Task: find the biaxial strain in the (100) plane at which the mean nearest-neighbour distance of Si3Ge (P-4m2) reaches 2.354 Å, within 0.002 Å. Calculations with PBEsol in VASP answer this. Permitted settings for the runs are -1, 0, +1 and +2 %. Intermediate values are not available.

Starting at +1 % gives 2.377 Å. Stretching a crystal usually moves its atoms apart. As the value is too high, 0 % is the next setting to try. It gives 2.368 Å. A straight line through the last two runs reaches the target near -1.6 %. The nearest available setting, -1 %, gives 2.353 Å. The result lies within the tolerance, and no further runs are needed.

For reference, the runs described above are tabulated below in chronological order.

| strain (%) | mean nearest-neighbour distance (Å) |
|---|---|
| 1 | 2.377 |
| 0 | 2.368 |
| -1 | 2.353 |